On the pressure required for a given density of CaF2 (fluorite)

The aim is to find the pressure at which the density of CaF2 (fluorite) equals 3.49 g/cm³, within a tolerance of 0.02 g/cm³. The calculations use PBEsol in the unnamed plane-wave code. The set of settings at which calculations were possible is limited to -2, -1, 0, 0.3, 0.7, 1.5, 3, 5, 7.5 and 10 GPa.

At 0.3 GPa, the initial run yields 3.27 g/cm³. The value obtained so far is too low. Since pressure raises the density, the next run uses 0.7 GPa, which gives 3.28 g/cm³. A linear estimate from the last two runs places the target near 9.10 GPa. The closest setting that can be used is 10 GPa, and there the value is 3.58 g/cm³. A straight line through the last two results reaches the target at about 7.21 GPa. The nearest available setting is 7.5 GPa, which gives 3.50 g/cm³. Since this agrees with the target of 3.49 g/cm³ to within the tolerance, the search concludes after four runs.

A summary of all runs, in the sequence in which they were made, is provided below.

\begin{tabular}{lr}
\hline
pressure (GPa) & density (g/cm³) \\
\hline
0.3 & 3.27 \\
0.7 & 3.28 \\
10 & 3.58 \\
7.5 & 3.50 \\
\hline
\end{tabular}